Which number of layers brings the minimum direct gap of GeO (P4/nmm) to 1.19 eV, within 0.02 eV? LDA calculations in GPAW are made at several settings to find out. Structures used here come from an earlier relaxation with r2SCAN+rVV10. Runs are available only at 1, 2, 3 and 5 layers.

The run at 3 layers comes first and gives 1.25 eV. This is too high, and one run does not show which way to go. A second run at 1 layer gives 2.06 eV. Because the last change moved away from the target, the next run goes to 5 layers and yields 1.20 eV. After three runs, the setting 5 layers gives 1.20 eV, which meets the target of 1.19 eV.